Among 13 crystals that contain lead, we want one whose band gap comes to 2.312 eV, within 0.090 eV. Calculations run one candidate at a time with LDA in FLEUR. The crystal structures used here had been relaxed beforehand with PBEsol. The following table gives the known mean atomic mass of each candidate.

| candidate | structure | mean atomic mass (u) |
|---|---|---|
| SnPbAs2 | R3m | 118.94 |
| YAuPb | half-Heusler | 164.36 |
| PbSe | rock salt | 143.09 |
| SnPb2S3 | P-3m1 | 104.88 |
| PbZrO3 | cubic perovskite | 69.28 |
| SiPbBi2 | R3m | 163.31 |
| PbTiO3 | Amm2 | 60.61 |
| MnCo3Sn3Pb | R3 | 99.38 |
| LaScPb | I4/mmm | 130.36 |
| BaPbO3 | Imma | 78.51 |
| KPbF3 | cubic perovskite | 60.66 |
| HfPbO3 | cubic perovskite | 86.74 |
| MgPbSe2 | R-3m | 97.36 |

Earlier results for crystals that contain lead show that those with a higher mean atomic mass mostly have a smaller band gap, which helps choose where to look next.

First up is MgPbSe2, with a band gap of 0.639 eV. That is too low, so a crystal with a lower mean atomic mass is next: KPbF3, whose mean atomic mass is 60.66 u. It gives 2.572 eV. The linear estimate from the last two results is a mean atomic mass of about 65.60 u. We take PbZrO3, at 69.28 u the nearest one left, and get 2.304 eV. With that, the crystal we were after is found, after three runs.